For SiGe3O8 (C2/m), the lattice parameter b depends on the share of Ge replaced by Sn. Runs with SevenNet-l3i5+D3(BJ) in SevenNet are used to find where it equals 5.89 Å, within 0.03 Å. The settings open to calculation are 0, 33.3, 66.7 and 100 %.

A first calculation at 100 % gives 6.21 Å. The opening run sat at one end of the range of settings. Its value is too high. This leaves only the settings on one side. The search continues with 33.3 %, which yields 5.89 Å. This value is close enough to the target of 5.89 Å. No further run is needed.